**Finding the pressure that gives FeC5O5 (C2/c) the maximum zone-centre phonon frequency without LO shift we want**

This example shows how to search for the pressure that brings the maximum zone-centre phonon frequency without LO shift of FeC5O5 (C2/c) to 2075 cm⁻¹, within 2 cm⁻¹. Each run is an rVV10 calculation in the unnamed code. Only the following settings are available for the runs: 0, 1.5, 3 and 4.5 GPa.

Our first calculation is at 4.5 GPa. The result is 2094 cm⁻¹. Our first run sat at one end of the range of settings, and the value it gave was too high. The only way forward is towards the other end, so we try 1.5 GPa next and obtain 2080 cm⁻¹. The last two runs define a straight line, which crosses the target near 0.4 GPa. The closest setting on offer is 0 GPa. It gives 2072 cm⁻¹. The search stops here without a setting that works. For 0 GPa and 1.5 GPa, which sit side by side among the available settings, the results lie either side of 2075 cm⁻¹ but both fall outside the tolerance. The better of the two is 0 GPa, at 2072 cm⁻¹. A straight line between them crosses the target at about 0.6 GPa.

For reference, here are all of the runs from this example, in the order we made them.

| pressure (GPa) | max. phonon at Γ, no LO shift (cm⁻¹) |
|---|---|
| 4.5 | 2094 |
| 1.5 | 2080 |
| 0 | 2072 |